The question for this entry: at which biaxial strain in the (010) plane does the volume per atom of LaLuAl2O6 (Pmma) reach 10.301 Å³, within 0.030 Å³? We answer it with PBE calculations in VASP 6.6.1. Runs are possible only at -3.6, -2.4, -1.2 and 0 %.

A first calculation at -1.2 % yields 10.466 Å³. The value so far is too high. Since stretching a crystal usually gives it more volume, the next setting to try is -2.4 %, which gives 10.283 Å³.

That is close enough to 10.301 Å³ to count, so the search ends after two runs. If we interpolate between the runs, the setting for exactly 10.301 Å³ comes out near -2.28 %.